### Finding the pressure that gives K (bcc) a chosen mean nearest-neighbour distance

We want to find the pressure at which K (bcc) has a mean nearest-neighbour distance of 3.9995 Å, give or take 0.0400 Å. To do so, we run calculations with PBE in Quantum ESPRESSO. The calculations can only be carried out at a fixed set of settings, namely 0, 2, 4 and 6 GPa.

At 0 GPa, the starting point, the result is 4.5142 Å. The value so far is too high. Since pressure usually brings the atoms closer together, the next setting to try is 2 GPa, on the side this points to. It gives 4.0974 Å. The last step went the right way but not far enough, so the next run is at 6 GPa, further on. It gives 3.7635 Å. A straight line through the last two runs reaches the target at about 3.2 GPa. The nearest available setting is 4 GPa, which gives 3.8978 Å. The target of 3.9995 Å lies between the results for 2 GPa and 4 GPa, two neighbouring settings, but neither of them comes within the tolerance. The closer of the two is 2 GPa, with 4.0974 Å. A straight line drawn between the two results would reach the target at about 3.0 GPa.